Which of 9 crystals that contain germanium has a minimum direct gap of 1.149 eV, within 0.040 eV? We calculate the minimum direct gap candidate by candidate with HSE06 in VASP. We first relax all structures with rVV10 and then run the calculations on them. The mean atomic mass is already known for every candidate. The table lists it:

| candidate | structure | mean atomic mass (u) |
|---|---|---|
| GeSnS2 | Pmc2_1 | 64 |
| InGeBiTe4 | R3m | 130 |
| Ge2Sb2Te5 | P-3m1 | 114 |
| Sc2Ge2Se5 | P-3m1 | 70 |
| Sc2GeSb2Te7 | P3m1 | 108 |
| GeSnSe2 | Pmc2_1 | 87 |
| ScGe2SbTe5 | P3m1 | 106 |
| Ge4Sn4Te9S3 | P1 | 100 |
| GeSnS2 | Pmn2_1 | 64 |

Among crystals that contain germanium, a higher mean atomic mass has mostly gone together with a smaller minimum direct gap in earlier results, and the search makes use of this.

The first candidate is GeSnS2 (Pmn2_1), and its minimum direct gap comes out as 1.768 eV.

Too high. Next comes Ge4Sn4Te9S3, with a higher mean atomic mass of 100 u. We obtain 0.976 eV.

Drawing a straight line through the last two results, we expect the target at a mean atomic mass of about 92 u. The nearest candidate left is GeSnSe2 (87 u), which yields 1.437 eV.

The search ends here without a match. The results so far and the search rule place the wanted mean atomic mass between 87 u and 100 u, but none of the untried candidates falls in that range. The closest value comes from Ge4Sn4Te9S3, at 0.976 eV.